**The mean nearest-neighbour distance of crystals that contain silicon: a search for a set value**

We search among 13 crystals that contain silicon for one with a mean nearest-neighbour distance of 1.99 Å. A difference of 0.03 Å is allowed. Each candidate is calculated in turn with SevenNet-l3i5 in SevenNet 0.13.0. For each candidate we already know the mean atomic mass:

```
candidate    structure  mean atomic mass (u)
ZrSiGe2O6       P4/mmm                 36.06
ScInSi2O7           C2                 29.81
HfCoNiSi2         Cccm                 70.46
Ni2OsSi        Heusler                 83.93
Pd4SiGe         Pmc2_1                 87.73
TiSi2SnO8        I-4m2                 29.23
Ir2Si3           P-3m1                 93.74
V3Si             Pm-3n                 45.23
VCoSi             Pnma                 45.99
Pt2SiGe3         Pn-3m                106.02
Zr2HfSiN2         Amm2                 69.51
ZrTiSi2N4O2         P1                 28.33
HfSi5SnC5         P3m1                 41.47
```

The mean atomic mass helps us here. In earlier results for crystals that contain silicon, crystals with a higher mean atomic mass mostly also had a larger mean nearest-neighbour distance.

The search begins with HfCoNiSi2, which gives 2.37 Å. The result is too high. A crystal with a lower mean atomic mass should help. We choose ZrSiGe2O6, at 36.06 u, and get 2.00 Å. This crystal meets the target of 1.99 Å. The search ends after two runs.